In this protocol the share of Ti replaced by Ni is varied until the lattice parameter a of Ti (fcc), calculated with PBEsol in GPAW, matches 3.56 Å within 0.03 Å. Runs are available at 0, 25, 75 and 100 % and at no other setting.

Starting at 0 %, we obtain 4.05 Å. The extreme setting used in the first run produced a value that was too high, which leaves only one side of the range open. The run with 25 % follows and gives 3.88 Å. A straight line through the last two runs reaches the target at about 72 %. The nearest available setting is 75 %, and there the calculation gives 3.56 Å. With this value inside the tolerance, the search is complete after three runs.